Using MACE with MACE-MPA-0, I determine which of 12 selenium-doped crystals has a substitution energy of 3.91 eV, to within 0.20 eV, by calculating one candidate after another.

From earlier calculations I already have the change in volume per atom for every candidate:

<table>
<tr><th>candidate</th><th>crystal structure</th><th>defect</th><th>change in volume (%)</th></tr>
<tr><td>Li7TaO6</td><td>R3</td><td>Se-doped, cell of 56 atoms</td><td>4.4</td></tr>
<tr><td>Ga4P3N</td><td>P-43m</td><td>Se-doped, cell of 32 atoms</td><td>4.0</td></tr>
<tr><td>Be5SO4</td><td>R3m</td><td>Se-doped, cell of 40 atoms</td><td>1.1</td></tr>
<tr><td>Ga2In3Sb3As2</td><td>Cm</td><td>Se-doped, cell of 30 atoms</td><td>0.8</td></tr>
<tr><td>NbAsP</td><td>C2/m</td><td>Se-doped, cell of 36 atoms</td><td>0.8</td></tr>
<tr><td>Al4GaAs4P</td><td>R3m</td><td>Se-doped, cell of 40 atoms</td><td>-0.3</td></tr>
<tr><td>LaRu2P2</td><td>I4/mmm</td><td>Se-doped, cell of 25 atoms</td><td>1.2</td></tr>
<tr><td>NbGaO4</td><td>C2/m</td><td>Se-doped, cell of 36 atoms</td><td>3.6</td></tr>
<tr><td>Si2GeN4</td><td>P2_1/m</td><td>Se-doped, cell of 28 atoms</td><td>3.4</td></tr>
<tr><td>Ac2BrClO2</td><td>P4mm</td><td>Se-doped, cell of 24 atoms</td><td>1.9</td></tr>
<tr><td>Ta2N</td><td>CdI2 type</td><td>Se-doped, cell of 27 atoms</td><td>3.8</td></tr>
<tr><td>TaC</td><td>WC type</td><td>Se-doped, cell of 36 atoms</td><td>2.9</td></tr>
</table>

I guide the choice by a trend seen in earlier results for selenium-doped crystals: those with a larger change in volume per atom mostly have a higher substitution energy.

Run 1: Se-doped Ga2In3Sb3As2, with a substitution energy of -0.20 eV. Too low. The next candidate has a larger change in volume per atom: Se-doped Ta2N (3.8 %). The result is 3.72 eV. The result is close enough to 3.91 eV, so this crystal is my answer.